**Finding a target minimum direct gap among crystals of three elements**

Candidates are 14 crystals of three elements. Want minimum direct gap at 3.2 eV, within 0.1 eV. sX-LDA in VASP, one at a time. Structures were relaxed beforehand with a different method, HSE06.

Table of candidates with their known mean atomic mass:

| candidate | structure | mean atomic mass (u) |
|---|---|---|
| CdCN2 | R-3m | 38.1 |
| Ba5TeSe4 | I4/m | 113.0 |
| YVO4 | I4_1/a | 34.0 |
| Sr3Al2O6 | I4/mmm | 37.5 |
| Ca5TeSe4 | I4/m | 64.4 |
| Ga2In3P5 | I-4m2 | 63.9 |
| MgHgS2 | Cm | 72.3 |
| LaLuS3 | Pnma | 82.0 |
| LaLuSe3 | Pnma | 110.2 |
| ScGaN2 | R-3m | 35.7 |
| MgZnSe2 | R3m | 61.9 |
| CdHgS2 | Pna2_1 | 94.3 |
| RhSbS | P2_13 | 85.6 |
| LaLuO3 | Pnma | 72.4 |

Among crystals of three elements, earlier results link a higher mean atomic mass to a smaller minimum direct gap in most cases. The choice follows this.

Started with RhSbS. Got 1.6 eV. This is below the target, so a crystal with a lower mean atomic mass is next: MgZnSe2, with 61.9 u. It gives 2.5 eV. Linear estimate for mean atomic mass: 43.5 u. CdCN2 is closest among those left, with 38.1 u. Value 3.1 eV. This is the crystal we were looking for. The search ends.